At what biaxial strain in the (001) plane does the band gap of Ca2H2BrCl (P4mm) reach 3.90 eV, to within 0.01 eV? Calculations with PBE+D3(BJ) in Quantum ESPRESSO answer the question. The calculations can only be run at a fixed set of settings, however: -3, -2, -1 and 0 %.

Starting at -1 %, we obtain 3.97 eV. The result lies above the target. To learn which way to move, we need a second point, so the next run is at -2 %. It comes out at 3.94 eV.

The linear estimate from the two latest runs is about -3.3 %. Running at -3 %, the nearest possible setting, gives 3.90 eV. Close enough to the target of 3.90 eV, that result ends the search.

The table that follows brings together every run mentioned so far, in the order in which it was made.

| strain (%) | band gap (eV) |
|---|---|
| -1 | 3.97 |
| -2 | 3.94 |
| -3 | 3.90 |